At which biaxial strain in the (110) plane does the Fermi velocity of LuH2 (fluorite) reach 7.14 ×10⁵ m/s, within 0.01 ×10⁵ m/s? We answer this with PBEsol calculations in the unnamed code. Only -0.75, 0, +0.75 and +1.5 % can be chosen as settings for a run.

The starting run at 0 % comes out at 7.21 ×10⁵ m/s. We are above the target and need a second point to find the direction. At -0.75 % the result is 7.23 ×10⁵ m/s. That moved us away from the target. The next run is at +0.75 %, on the other side, and gives 7.17 ×10⁵ m/s. Fitting a straight line through the last two results gives about +1.50 %. The next run is at +1.5 %, as close as we can get, and it gives 7.14 ×10⁵ m/s. This matches the target of 7.14 ×10⁵ m/s within the tolerance, so the search stops after four runs.

Here are the runs from this section once more, in the order in which they were done.

| strain (%) | mean Fermi velocity (×10⁵ m/s) |
|---|---|
| 0 | 7.21 |
| -0.75 | 7.23 |
| 0.75 | 7.17 |
| 1.5 | 7.14 |